We look for the pressure that brings the volume per atom of GaAl3N4 (P-4m2) to 9.989 Å³. A deviation of 0.040 Å³ is allowed. The method is MACE-MPA-0+D3(BJ), in MACE 0.3.16. The available settings are 0, 5, 10, 15 and 20 GPa, and no others.

The calculation at 5 GPa comes first. It gives 10.440 Å³. At this point the value is too high. The next setting follows from a known fact: pressure lowers the volume per atom. So we take 10 GPa. This gives 10.211 Å³. From the last two runs, a straight line puts the target at about 14.8 GPa. The nearest setting is 15 GPa. There we get 10.002 Å³. Result: 15 GPa gives 10.002 Å³. This is close enough to 9.989 Å³. In total, three runs were made.